## Tuning the lattice parameter c of TaSe2 (CdI2 type) through the share of Se replaced by S

At which share of Se replaced by S does the lattice parameter c of TaSe2 (CdI2 type) reach 5.6344 Å, within 0.0200 Å? We answer this with a series of LDA calculations in SIESTA 5.4.2. Only the settings 0, 25, 50, 75 and 100 % were available for the calculations, and any answer must be drawn from them.

The first run, at 50 %, gives 5.8321 Å. The value is too high. Because one run cannot indicate the direction, a second one at 25 % is needed, and it gives 5.9510 Å. Following a linear estimate of about 92 % from the last two runs, we take the closest available setting, 100 %, which gives 5.6333 Å. The value is therefore acceptable, and the search concludes after three runs in total.